Which of 11 crystals with the fluorite structure that contain oxygen has a maximum zone-centre phonon frequency without LO shift of 564 cm⁻¹, within 6 cm⁻¹? The maximum zone-centre phonon frequency without LO shift is calculated with PBEsol in VASP 6.6.1, one candidate at a time. Values of the volume per atom for all candidates come from earlier calculations and are shown here.

| candidate | volume per atom (Å³) |
|---|---|
| SiO2 | 7.835 |
| AmO2 | 12.540 |
| PrO2 | 12.808 |
| SnO2 | 10.988 |
| HfO2 | 10.544 |
| ThO2 | 14.334 |
| VO2 | 8.635 |
| TiO2 | 9.116 |
| ZrO2 | 10.842 |
| GeO2 | 9.077 |
| CeO2 | 13.106 |

Since earlier results for crystals with the fluorite structure that contain oxygen show that those with a larger volume per atom mostly have a lower maximum zone-centre phonon frequency without LO shift, the volume per atom of each candidate offered a guide to where its maximum zone-centre phonon frequency without LO shift would lie.

The first candidate is SiO2, and its maximum zone-centre phonon frequency without LO shift comes out as 608 cm⁻¹. The result is too high. Turning to a larger volume per atom, the next candidate is TiO2 (9.116 Å³), which gives 577 cm⁻¹. The result lies above the target. The next candidate therefore has a larger volume per atom: HfO2, at 10.544 Å³, which gives 590 cm⁻¹. Against the rule of thumb, HfO2 took the result further from the target. The volume per atom is therefore not all that matters, and the search proceeds. With the value too high, a candidate with a larger volume per atom follows. SnO2, whose volume per atom is 10.988 Å³, gives 517 cm⁻¹. The last two results, joined by a straight line, point to a volume per atom of about 10.702 Å³. Running ZrO2 (10.842 Å³), the nearest remaining, gives 566 cm⁻¹. With this, the search has found the crystal it was looking for after five runs.